The biaxial strain in the (001) plane is sought at which the volume per atom of MgZnTe2 (P-4m2) comes to 30.75 Å³ (tolerance 0.02 Å³). Method: PBEsol in VASP. Runs can be made at -0.5, 0, +0.5 and +1 % only.

At 0 %: 30.62 Å³. Value too low. Since stretching a crystal usually gives it more volume, next: +0.5 %, giving 30.74 Å³. This is within the tolerance of the target, so the search ends.